At which strain along [100] under uniaxial stress does the mean nearest-neighbour distance of Ti2V2Si3Ge (Pm) come to 2.4663 Å, within 0.0020 Å? We answer this with PBE calculations in VASP 6.6.1. We can only run the calculation at -2.4, -1.2, 0, +1.2 and +2.4 %.

The first run, at +1.2 %, gives 2.4826 Å. So far the result is too high. We know that stretching a crystal usually moves its atoms apart, and that points the search toward 0 %. The run with 0 % gave 2.4754 Å.

Drawing a straight line through the last two results puts the target at about −1.5 %. We run at −1.2 %, the closest setting available, and get 2.4676 Å. That falls within the tolerance, which finishes the search after three runs.